We run VASP 6.6.1 with r2SCAN at several values of the strain along [0001] under uniaxial stress until the minimum direct gap of Sc5GaN6 (P-6m2) lies within 0.020 eV of 1.640 eV. The setup permits runs at -1.5, 0, +1.5 and +3 %. No intermediate or further settings enter the calculation.

The first run, at 0 %, gives 1.926 eV. The result exceeds the target. We test -1.5 % to learn which way the value moves and get 2.055 eV.

From a linear estimate through the last two points, the target lies at about +3.3 %. At the nearest setting, +3 %, we find 1.647 eV. With this result inside the tolerance around the target of 1.640 eV, the search concludes after three runs.